Searching over the pressure for a target lattice parameter c in Zr3HfO8 (Pmmm)

This section shows how the pressure needed for a lattice parameter c of 7.17 Å in Zr3HfO8 (Pmmm) can be found by calculation. We accept a deviation of 0.01 Å and use PBE in VASP. The calculations can be carried out only at the following settings: 0, 3, 6 and 9 GPa.

The first run, at 0 GPa, gives 7.22 Å. Our result is too high, and we use what is known to decide the next step. As pressure usually shortens the lattice parameters, the appropriate setting is 3 GPa. With it we obtain 7.19 Å.

If we draw a straight line through the last two runs, it meets the target at roughly 5.0 GPa. We therefore take the nearest available setting, 6 GPa, and obtain 7.17 Å. This is within the tolerance of the target, so the search ends here after three runs.